For YS (rock salt), the goal is an entropy at 298 K of 37.3 J/(K·mol of atoms) within 0.4 J/(K·mol of atoms), and the share of S replaced by Se that gives it is sought through PBEsol calculations in Quantum ESPRESSO. Runs are possible at 0, 25, 50, 75 and 100 % only, so the answer has to be one of these settings.

A first run is made at 75 % and gives 35.8 J/(K·mol of atoms). The result lies below the target. To find out which way to move, the next run is made at 100 %, which gives 37.5 J/(K·mol of atoms). With this value inside the tolerance, the search stops after two runs.